We searched 9 crystals of space group Imm2 for one with an effective electron mass of 0.36 mₑ (within 0.02 mₑ). Candidates were calculated one after another with mBJ in VASP. We did not relax the structures again. They had been relaxed earlier with PBEsol.

Each candidate's band gap had been calculated earlier. These values are given below.

```
candidate   band gap (eV)
In2BAsP2            0.986
AlGaIn2O6           4.476
ScAl2GaO6           4.588
BaSrHf2O6           5.401
CdHg2S3             1.245
Si4SnC5             1.657
Mg2Zn3O5            3.209
B3P2N               1.479
Si2GeSn3N8          1.910
```

Earlier results had shown that, for crystals of space group Imm2, the band gap and effective electron mass mostly rise together, a larger band gap going with a larger effective electron mass. This informed the choice.

For ScAl2GaO6, the first candidate, the result was 0.89 mₑ. Since the result was too high, we chose In2BAsP2, with a smaller band gap (0.986 eV). Its result was 0.35 mₑ. This crystal met 0.36 mₑ, which ended the search after two runs.